The maximum gap near the Fermi level across point defects in crystals that contain lithium: locating a target value

Sequential LDA calculations in GPAW 26.7.0 are used to identify, among 8 point defects in crystals that contain lithium, a crystal with a maximum gap near the Fermi level of 1.27 eV within 0.09 eV. Earlier calculations give the change in volume per atom of each candidate:

\begin{tabular}{lrrr}
\hline
candidate & crystal structure & defect & change in volume (\%) \\
\hline
Li2Mg2BiAs & P-4m2 & 12.5\% Sn & -0.39 \\
SrLi2GeS4 & I-42m & 6.25\% Cl, +0.8\% biaxial strain in the (001) plane & 0.45 \\
Li4Zn4AsP3 & P-43m & Ag-doped, cell of 24 atoms & 0.93 \\
Li5Br2Cl3 & R-3m & I-doped, cell of 40 atoms & 1.86 \\
CaLi6Cl8 & Fm-3m & Pb-doped, cell of 30 atoms & 11.14 \\
Li6VBr8 & Fm-3m & S-doped, cell of 30 atoms & -0.36 \\
NaLi3S2 & Fd-3m & Sr-doped, cell of 24 atoms & 5.84 \\
Li2Te & antifluorite & 25\% As & -5.39 \\
\hline
\end{tabular}

Among point defects in crystals that contain lithium, previous calculations indicate that those with a larger change in volume per atom mostly have a larger maximum gap near the Fermi level, which is used to select the next candidate.

Initial candidate: Li2Mg2BiAs with 12.5% Sn, with 0.38 eV. The value falls short of the target. I-doped Li5Br2Cl3, whose change in volume per atom is larger at 1.86 %, is calculated next. It gives 4.43 eV. Linear estimate: change in volume per atom of about 0.10 %. Among the remaining candidates, SrLi2GeS4 with 6.25% Cl (0.45 %) is nearest and yields 1.29 eV. With this result, the crystal matching the target of 1.27 eV is found.